### Locating the strain along [100] under uniaxial stress at which MgSiO3 (Cmcm) attains a given band gap

The aim here is to find the strain along [100] under uniaxial stress for which MgSiO3 (Cmcm) has a band gap of 6.460 eV, within 0.040 eV, using AK13 calculations in VASP. Relaxation of the crystal structures had been carried out earlier, with HSE06. Runs are limited to -1.2, 0, +1.2 and +2.4 %, and no intermediate settings are available.

The initial calculation at 0 % yields 6.577 eV. This is too high, and a single run does not show which way to go, so a second run is made at +2.4 %. It gives 6.150 eV. A straight line through the last two runs reaches the target at about +0.7 %. The nearest available setting is +1.2 %, which gives 6.383 eV. None of the available settings gives a result within the tolerance of the target value. The target, 6.460 eV, lies between the results for 0 % and +1.2 %, which are adjacent settings. The closest result is 6.383 eV, for +1.2 %, and a straight line between the two results meets the target at about +0.7 %.